# Which of the crystals that contain manganese has the wanted mean nearest-neighbour distance?

The task is to find, among 16 crystals that contain manganese, a crystal whose mean nearest-neighbour distance is 1.94 Å to within 0.04 Å. I run PET-OMat-S calculations in UPET 0.3.1 for one candidate after another. For every candidate I already know the mean atomic mass, as the following table shows.

| candidate | mean atomic mass (u) |
|---|---|
| Mn2ZnCu (P4/mmm) | 59.7 |
| Mn3Zn2In (P4/mmm) | 68.4 |
| Mn4Al4CoNi3Si4 (P-43m) | 42.2 |
| Li6MnO4 (P6_3mc) | 14.6 |
| Li2NbMn3O8 (C2/m) | 28.5 |
| Mn2Fe2Ni (I4mm) | 56.1 |
| Zr6MnTe2 (P-62m) | 95.3 |
| MnWSi2 (Amm2) | 73.7 |
| MnFe3 (Cmmm) | 55.6 |
| BaNbMnAs2 (I-4m2) | 87.0 |
| MnFe3Ni2Pt2 (Pmmm) | 91.3 |
| MnAlInNi (P4mm) | 63.9 |
| MnCdTe2 (P4/mmm) | 105.6 |
| MnZn3Te3Se (Amm2) | 89.1 |
| MnGa (P2_13) | 62.3 |
| Mn2SiGe (P2_1) | 52.6 |

For crystals that contain manganese, earlier results suggest that the mean nearest-neighbour distance is mostly larger where the mean atomic mass is higher. I let this guide the search. My first calculation is for Mn3Zn2In, and it gives 2.68 Å. Too high, so the next candidate should have a lower mean atomic mass. I pick Li6MnO4, with 14.6 u, which gives 1.92 Å. This crystal meets the requirement, so no further candidates need to be checked.